Adjustment of pressure to obtain a prescribed volume per atom for TaB2 (P6/mmm)

The target is a volume per atom of 9.15 Å³ for TaB2 (P6/mmm), with an accepted deviation of 0.01 Å³. The required pressure is found from a series of PBE calculations in Quantum ESPRESSO. No setting other than 0, 2, 4 and 6 GPa can be used in a run.

The initial setting is 4 GPa, for which the calculation gives 9.09 Å³. The value obtained so far is too low. Since pressure lowers the volume per atom, the next run is made with 0 GPa, which gives 9.21 Å³. The last two runs are joined by a straight line, which meets the target at roughly 2.0 GPa. A run at 2 GPa, the nearest available setting, yields 9.15 Å³. This is within the tolerance around the target of 9.15 Å³, and the search is ended after three runs.